Choice of a crystal among crystals that contain oxygen by volume per atom

Among 12 crystals that contain oxygen, which one reaches a volume per atom of 11.1 Å³ within 0.5 Å³? PBE calculations in VASP 6.6.1 test one candidate at a time. The mean atomic mass of the candidates, known in advance, is listed below.

| candidate | mean atomic mass (u) |
|---|---|
| ZrHfSi2O8 (C222) | 37.82 |
| Ag4Te6CO (P-62m) | 102.09 |
| HfTiSn2O6 (Pmm2) | 55.98 |
| TiFeO3 (R3c) | 30.34 |
| La2ScAlO6 (P4/mmm) | 44.58 |
| ZrSi2GeO8 (Pm) | 29.00 |
| HfSiO4 (P2_1/m) | 45.10 |
| Y2GeSnO7 (Cm) | 43.74 |
| PrBrO (P4/nmm) | 78.94 |
| La2TeSO2 (Aem2) | 78.25 |
| Sr2NbRuO6 (I4/m) | 46.52 |
| CuAg3O2 (R-3m) | 69.86 |

Among crystals that contain oxygen, a higher mean atomic mass has mostly gone with a larger volume per atom in earlier results, and the search uses this as a guide. The first candidate is La2TeSO2, with a volume per atom of 21.7 Å³. To lower the result, a crystal with a lower mean atomic mass is taken: TiFeO3 (30.34 u). Its result is 10.5 Å³. To raise the result, a crystal with a higher mean atomic mass is taken: ZrHfSi2O8 (37.82 u). Its result is 11.6 Å³. This crystal meets the target of 11.1 Å³ within the tolerance and is the one that was looked for.